Among 9 crystals of space group P-6m2 that contain arsenic, the search looks for one with a bulk modulus of 36.19 GPa, within 4.00 GPa. Each candidate is calculated separately with PET-OMAD-S in UPET 0.3.1. For each candidate, the formation energy is already known from earlier calculations:

```
candidate	formation energy (eV/atom)
K2Be2BiAs	-0.18
K2Be2AsP	-0.41
Mo2AsN	-0.31
BaAgAs	-0.75
KSr2AsI2	-1.44
Pd2BiAs	-0.26
MgCdAsCl	-0.66
CsSr2AsI2	-1.45
BaLiAs	-0.95
```

The choice of candidate follows a trend from earlier results for crystals of space group P-6m2 that contain arsenic: where the formation energy is higher, the bulk modulus is mostly higher as well. First calculated is KSr2AsI2. Its bulk modulus comes out as 21.96 GPa. The result is too low, so the next candidate has a higher formation energy: BaLiAs, with -0.95 eV/atom. It gives 35.03 GPa. The result is close enough to the target, and the search stops at this crystal.